Finding the biaxial strain in the (0001) plane that gives SiGe3 (P3m1) the wanted strain normal to the plane

For SiGe3 (P3m1), I look for the biaxial strain in the (0001) plane that brings the strain normal to the plane to -0.263 %, with a tolerance of 0.060 %. Each run is a PBEsol calculation in GPAW. The settings at which I am able to carry out runs are -1.5, -0.75, +0.75 and +1.5 %.

A run at -0.75 % comes first, and it yields 0.270 %.
My result is too high at this point. Since a crystal that is stretched in a plane usually gets thinner across it, the next setting should be +1.5 %. It gives -0.550 %.
If I draw a straight line through the last two results, it meets the target near +0.71 %. I run the closest available setting, +0.75 %, and obtain -0.263 %.
The result is close enough to the target, so I end the search after three runs.

Here, in the order in which I made them, are all the runs discussed so far.

```
strain (%)  normal strain (%)
-0.75                   0.270
1.5                    -0.550
0.75                   -0.263
```